The aim is the strain along [010] under uniaxial stress giving CuIrWMo (Pmm2) a density of 15.59 g/cm³, within 0.01 g/cm³, found by PBEsol calculations in VASP. Values exist only at -1, 0, +1 and +2 %, with no intermediate settings.

The first run, at -1 %, gives 15.81 g/cm³. The value so far is too high. Since stretching a crystal usually lowers its density, the next run uses +1 %, which gives 15.67 g/cm³.

A straight line through the last two runs reaches the target at about +2.1 %, and the nearest available setting, +2 %, gives 15.59 g/cm³. The result matches the target of 15.59 g/cm³ within the tolerance, so the search ends after three runs.

The runs described above are listed below in the order performed.

| strain (%) | density (g/cm³) |
|---|---|
| -1 | 15.81 |
| 1 | 15.67 |
| 2 | 15.59 |